### Exercise: tuning the volume per atom of Zn2CdP2 (P-42m) through the pressure

Exercise: find the pressure for which the volume per atom of Zn2CdP2 (P-42m) equals 18.3 Å³ to within 0.1 Å³. We use WC, as implemented in SIESTA. Runs are possible only at the settings 0, 5, 10 and 15 GPa.

At 10 GPa, the calculation gives 17.6 Å³. The value so far is too low. We know that pressure lowers the volume per atom. This tells us which side to search. The next setting is 0 GPa, and it gives 19.3 Å³. A straight line through the last two runs reaches the target at about 5.9 GPa. The nearest available setting is 5 GPa. It gives 18.3 Å³. The result agrees with the target 18.3 Å³ within the tolerance. We stop after three runs.